# The maximum zone-centre phonon frequency without LO shift across crystals of space group P2_1/m and the search for a chosen value

Calculations with PET-OMAD-S in UPET are used to search 12 crystals of space group P2_1/m for one whose maximum zone-centre phonon frequency without LO shift comes to 185.28 cm⁻¹, allowing a deviation of 10.00 cm⁻¹, with one candidate calculated at a time. The volume per atom of each candidate, known from earlier calculations, is listed in the following table.

```
candidate,volume per atom (Å³)
PdPtSi2,14.713
GeSn2P4,26.314
Ge3C,17.221
TiPtSi2,15.271
Si2GeSb4,31.345
NaHO,10.331
In6Te7,29.961
ZrTiSi2,15.977
Pt2SiGe,15.520
SiGe2P4,22.169
Hf3CN2,11.661
Zr2SiGe,17.795
```

For crystals of space group P2_1/m, earlier results indicate that a larger volume per atom mostly comes with a lower maximum zone-centre phonon frequency without LO shift. This relation is used to direct the search.

The search opens with Pt2SiGe, for which the maximum zone-centre phonon frequency without LO shift comes to 379.63 cm⁻¹. Because the value exceeds the target, Ge3C is tried next, since its volume per atom of 17.221 Å³ is larger. It returns 674.24 cm⁻¹. The outcome for Ge3C goes against the rule of thumb, since it lies further from the target, and so the volume per atom cannot be all that matters. The search carries on. With the value too high, the next choice is SiGe2P4, which has a larger volume per atom of 22.169 Å³ and gives 493.10 cm⁻¹. Drawing a straight line through the two most recent results places the target near a volume per atom of 30.577 Å³, so In6Te7, the closest of those left at 29.961 Å³, is calculated next and yields 180.50 cm⁻¹. This is accordingly the crystal that the search set out to find.